## CoSi2 (fluorite): the biaxial strain in the (001) plane for a given volume per atom

The task is to find the biaxial strain in the (001) plane at which CoSi2 (fluorite) has a volume per atom of 12.24 Å³, within 0.01 Å³. The calculations use PBEsol in VASP 6.6.1. The available settings are limited to -3, -2, -1 and 0 %.

The first run is at 0 % and gives 12.50 Å³. So far the value is too high. It is known that stretching a crystal usually gives it more volume. This points to -1 % as the next setting. The result is 12.40 Å³.

Joined by a straight line, the last two runs reach the target at about -2.6 %. So the next run is at -3 %, the nearest setting available. It gives 12.24 Å³. This matches the target of 12.24 Å³ within the tolerance. The search stops here.